I look for the biaxial strain in the (001) plane that gives TiTaVSi6 (P2) a mean nearest-neighbour distance of 2.500 Å, within 0.003 Å. Method: r2SCAN, run in GPAW 26.7.0. Only -3, -2, -1 and 0 % can be computed, so I stay with those.

I start at -3 %. It gives 2.457 Å.

The value so far is too low. Since stretching a crystal usually moves its atoms apart, I moved to -1 %, which gave 2.499 Å.

That is within the tolerance, so I stop here.